Question: at which strain along [001] under uniaxial stress does the volume per atom of HfC (rock salt) reach 12.723 Å³, within 0.020 Å³? We answer this with PBE calculations in VASP. Runs are only possible at -2, -1, 0, +1 and +2 %.

Starting point: 0 %. This gives 12.544 Å³. So far the result is too low. From physics, stretching a crystal usually gives it more volume. The next setting is chosen on the side this points to. +2 % gives 12.713 Å³. This value is close enough to the target of 12.723 Å³. The search took two runs.